To find the biaxial strain in the (0001) plane at which GaAlN2 (P3m1) has a mean nearest-neighbour distance of 1.933 Å (within 0.001 Å), calculations were run with PBE using VASP 6.6.1. The settings covered by the runs are -1.5, -0.75, 0, +0.75 and +1.5 %. No other settings can be checked with this data.

Starting at 0 %, the calculation gives 1.922 Å. The current value is too low, and stretching a crystal usually moves its atoms apart. The search therefore moves to +0.75 %, which gives 1.928 Å. The last two runs define a straight line that meets the target at about +1.38 %. The nearest setting available is +1.5 %, where the calculation gives 1.933 Å. The result is within the tolerance, so the search stops here.